**Crystals of space group P-4m2 that contain nitrogen screened for elastic constant C12**

The task is to find which of 8 crystals of space group P-4m2 that contain nitrogen has an elastic constant C12 of 91.00 GPa, within 2.00 GPa. The elastic constant C12 is calculated for one candidate at a time with MACE-MPA-0 in MACE 0.3.16. Values of formation energy for each candidate, from earlier calculations, are listed below.

| candidate | formation energy (eV/atom) |
|---|---|
| Mn2NCl | -0.294 |
| RbMnCuN2 | 0.020 |
| Pt2NCl | 0.302 |
| RbTaCuN2 | -0.321 |
| TiAlN2 | -1.303 |
| Al2Ga3InN6 | -0.715 |
| ScInN2 | -0.790 |
| Sc2AlInN4 | -1.115 |

Earlier results for crystals of space group P-4m2 that contain nitrogen show that those with a higher formation energy mostly have a lower elastic constant C12. This guides the choice of candidates. Starting with Pt2NCl, the result is 76.70 GPa. Below target. Next is RbMnCuN2, with a lower formation energy (0.020 eV/atom). Result: 20.48 GPa. The result for RbMnCuN2 moved away from the target, contrary to the rule of thumb, so the formation energy is not the only factor. The search continues. Since the value is below the target, Sc2AlInN4 is chosen next for its lower formation energy of -1.115 eV/atom. It yields 89.69 GPa. With 89.69 GPa, Sc2AlInN4 meets the target. No further candidates are calculated.